# Selection of a crystal with a target band gap from crystals of three elements

From a set of 14 crystals of three elements, a crystal with a band gap of 0.984 eV, allowing a deviation of 0.090 eV, is to be found. Each candidate is calculated individually in VASP at the PBE level.

Known values of the mean atomic mass for the candidates are collected in the table below.

| candidate | structure | mean atomic mass (u) |
|---|---|---|
| Zn4Fe3Cu | Im-3m | 61.58 |
| HfNb5N6 | P-31m | 60.59 |
| Zn3CdO4 | P-4m2 | 46.57 |
| Na2ZnS2 | Ibam | 35.10 |
| AlRu4Ge3 | Im-3m | 81.14 |
| Fe2Co3Pt3 | R3m | 109.22 |
| Cs2SeBr6 | Fm-3m | 91.58 |
| MnFe2Pt9 | P4/mmm | 160.20 |
| Li6NCl3 | I4/m | 16.20 |
| Al3InP4 | Cm | 39.96 |
| NaCuO | P4/mmm | 34.18 |
| HfFeNi | Imma | 97.68 |
| GaMo4Se8 | F-43m | 83.48 |
| WGeO4 | Pnna | 53.41 |

Among crystals of three elements, earlier results show that the band gap is mostly smaller where the mean atomic mass is higher. The candidates are chosen with this in mind.

The calculation of Na2ZnS2 is carried out first and gives 2.367 eV. A higher mean atomic mass is sought in the next candidate because the last result lies above the target. This leads to GaMo4Se8, with 83.48 u, which gives 0.000 eV. Drawing a straight line through the last two points, the target should sit near a mean atomic mass of 63.37 u. Zn4Fe3Cu is nearest among those left, with 61.58 u, and comes out at 0.000 eV. This result is below the target, so a crystal with a lower mean atomic mass is taken next: Al3InP4, whose mean atomic mass is 39.96 u. It gives 1.684 eV. From the last two results, a linear estimate points to a mean atomic mass of roughly 48.95 u. Among those left, Zn3CdO4 is closest with 46.57 u. It returns 0.238 eV. The search was ended at this stage. According to the guiding rule and the values computed so far, a mean atomic mass between 39.96 u and 46.57 u would be required. None of the untried candidates has a mean atomic mass in that range. The closest value, 1.684 eV, was obtained for Al3InP4.